Using LDA in GPAW, I searched for the pressure that gives Ru2AsS (Pmm2) a lattice parameter c of 5.6633 Å, within 0.0200 Å. I could only run the calculations at 0, 5, 10 and 15 GPa.

The run at 5 GPa comes first and gives 5.7249 Å. Because pressure usually shortens the lattice parameters and the current value is too high, the next setting to try is 15 GPa. It gives 5.5339 Å. A straight line through the last two runs reaches the target at about 8.2 GPa. The nearest available setting is 10 GPa, which gives 5.6279 Å. None of the available settings gives a result within the tolerance. The target of 5.6633 Å sits between the values for 5 GPa and 10 GPa, which are neighbours. Of the two, 10 GPa is closer, at 5.6279 Å. Drawing a straight line between them, I estimate the target at about 8.2 GPa.